The maximum atomic spin moment of MnFeNi9Pt (P4mm) should come to 3.063 μB, within 0.006 μB. I search over the biaxial strain in the (110) plane, with PBE in FLEUR MaX-R8.1. I relaxed all crystal structures with PBEsol before these calculations. Only -2.4, -1.6, -0.8 and 0 % can be computed, so I stay with those.

Starting point 0 %. Result: 3.140 μB.

Since the first run sat at an extreme setting and gave too high a value, only one direction is left to search. The next run used −1.6 %. It gave 3.063 μB. This is close enough to 3.063 μB. The search ends after two runs.